**Matching a wanted minimum direct gap within films that contain selenium**

Goal: find, among 14 films that contain selenium, one with a minimum direct gap of 3.129 eV (±0.080 eV). Each candidate is calculated in turn with r2SCAN in the unnamed plane-wave code.

Each candidate's mean nearest-neighbour distance, from earlier calculations:

| candidate | crystal structure | film | mean nearest-neighbour distance (Å) |
|---|---|---|---|
| Mg2Hg2SeS3(11-20) | R3m | 4.2 Å | 2.3922 |
| ZnCdSeS(11-20) | R3m | 8.0 Å | 2.4117 |
| CdHg2Te2Se(11-20) | P3m1 | 4.6 Å | 2.6791 |
| Ga10Hg5Se6S4(010) | – | 9 Å, S at the surface | 2.5133 |
| BeCdHgSe3(11-20) | P3m1 | 4.1 Å | 2.3721 |
| Zn2Cd2SeS3(11-20) | R3m | 8.0 Å | 2.3760 |
| Cd4HgTe4Se(100) | Imm2 | 9.1 Å | 2.7223 |
| Be4CdSe2S3(11-20) | R3m | 3.6 Å | 2.0775 |
| Mg2CdSeS2(100) | Cmc2_1 | 12.3 Å | 2.4411 |
| K2SeBr2O5(11-20) | – | 12 Å, Se at the surface | 1.9569 |
| ZnCdSe2(11-20) | P3m1 | 10.3 Å | 2.4728 |
| Li2Se(111) | antifluorite | 17.4 Å | 2.5716 |
| ZnSe(11-20) | R3m | 4.0 Å | 2.3677 |
| SnPb2Se3(100) | Immm | 4.3 Å | 2.7777 |

Going by past results for films that contain selenium, those with a larger mean nearest-neighbour distance mostly show a smaller minimum direct gap, and the candidate is chosen accordingly. I started with Zn2Cd2SeS3(11-20). Its minimum direct gap comes out as 2.243 eV. As the value fell short of the target, Be4CdSe2S3(11-20), whose mean nearest-neighbour distance is smaller at 2.0775 Å, was calculated next and gave 3.626 eV. Too high. A larger mean nearest-neighbour distance should help, so ZnSe(11-20) (2.3677 Å) comes next and yields 3.080 eV. So this one matches 3.129 eV, and the search ends here.